Problem: find the biaxial strain in the (001) plane at which the band gap of MgF2 (rutile) reaches 9.229 eV within 0.010 eV. The band gap is calculated with HSE06@PBE in GPAW 26.7.0. All calculations use structures previously relaxed with PBE. Only the settings -2, -1, 0, +1 and +2 % can be computed.

At +2 % the calculation yields 8.975 eV. With +1 %, the next run gives 9.034 eV. This setting was chosen because the first run, made at the outermost available setting, gave a value below the target, which leaves settings on one side only. The linear estimate based on the last two runs is -2.3 %. At -2 %, the nearest setting available, the result is 9.231 eV. The deviation from 9.229 eV is within the tolerance. The search is complete after three runs.